Target: a uniaxial stress of -11.2 GPa for Ti2CN (R-3m), within 1.0 GPa. The strain along [1-100] under uniaxial stress is varied, and each run is calculated with PBE in VASP. Results can be obtained for -2.4, -1.2, +1.2 and +2.4 %, but not for intermediate or other settings.

At -1.2 %, the first run yields -5.6 GPa. The current value is too high, and more stretching needs more tensile stress. The search therefore moves to -2.4 %, which yields -11.5 GPa. This is within tolerance of the target, -11.2 GPa, and the search ends after two runs. An interpolation between runs gives about -2.34 % for exactly -11.2 GPa.